Tuning the elastic constant C12 of BaAlGeH (P3m1) by biaxial strain in the (0001) plane

This search looks for the biaxial strain in the (0001) plane that brings the elastic constant C12 of BaAlGeH (P3m1) to 28 GPa. A deviation of up to 1 GPa is accepted. All runs use PBEsol in Quantum ESPRESSO. Calculations could be carried out at -2, -1, 0, +1 and +2 % and at no other settings.

Run one is at +2 %, with a result of 21 GPa.
Since the first setting lies at one end of the range, a result that is too low leaves only one side open. The search moves to 0 %. This run gives 30 GPa.
The target lies between the results at 0 % and +2 %. The next run is at +1 %, between them. It gives 25 GPa.
The target of 28 GPa is not reached within the tolerance by any available setting. It lies between the results of the neighbouring settings 0 % and +1 %. The nearer result is 30 GPa, obtained with 0 %. A linear estimate places the target at about +0.4 %.

The following table repeats each run from the text above in sequence.

| strain (%) | C12 (GPa) |
|---|---|
| 2 | 21 |
| 0 | 30 |
| 1 | 25 |